For SnTeS (P3m1), which pressure gives a lattice parameter a of 3.86 Å within 0.01 Å? Calculations with PBE+D3(BJ) in Quantum ESPRESSO 7.5 decide. Only the settings 0, 2, 4 and 6 GPa are available for calculation.

At 6 GPa, the first run gives 3.79 Å. Result so far: too low. Known relation: pressure usually shortens the lattice parameters. Next setting accordingly: 4 GPa. Value: 3.82 Å. By a straight line through the last two points, the target lies at about 1.3 GPa. Next run at 2 GPa, the nearest possible setting, gives 3.85 Å. This is close enough to the target, and the search ends here after three runs.